Using PET-OMat-S in UPET 0.3.1, the pressure was adjusted from run to run to bring the mean nearest-neighbour distance of InB3As2N2 (R3m) to 1.754 Å, within 0.002 Å. The available settings are limited to 0, 4, 8, 12 and 16 GPa.

The first run, at 4 GPa, gives 1.764 Å.

The value so far is too high. Since pressure usually brings the atoms closer together, the next run used 8 GPa, which gave 1.754 Å. As this is close enough to the target of 1.754 Å, no further runs were needed.